### Finding a wanted formation energy among crystals of space group I-42m

Target: a formation energy of -1.5621 eV/atom, within 0.1000 eV/atom, among 14 crystals of space group I-42m. Candidates are computed in turn with r2SCAN in VASP.

The table lists the mean nearest-neighbour distance of each candidate, as known from earlier calculations.

| candidate | mean nearest-neighbour distance (Å) |
|---|---|
| ZnCu2GeTe4 | 2.58 |
| ZrNb2GeO8 | 1.93 |
| Cu3SbSe4 | 2.43 |
| CaBe3O4 | 1.74 |
| LaAl2BiO6 | 2.02 |
| ScTi2AgO6 | 2.03 |
| Hf2TiSnO8 | 1.97 |
| Rb2KTaO8 | 1.86 |
| Mg2ScCuS4 | 2.38 |
| AlCo4Si3Ge4 | 2.34 |
| CdCu2SnS4 | 2.36 |
| LaLuGa2O6 | 2.04 |
| Li2AgPSe4 | 2.35 |
| Li2HgSiSe4 | 2.39 |

The choice is guided by earlier results for crystals of space group I-42m: a larger mean nearest-neighbour distance has mostly come with a higher formation energy. ZnCu2GeTe4 comes first. Its formation energy is -0.2351 eV/atom. The result is too high. Next comes Li2AgPSe4, whose mean nearest-neighbour distance is smaller (2.35 Å). It gives -0.6608 eV/atom. The linear estimate from the last two results is a mean nearest-neighbour distance of about 1.86 Å. The closest remaining candidate is Rb2KTaO8, at 1.86 Å: -1.5934 eV/atom. This crystal is the one the search was looking for.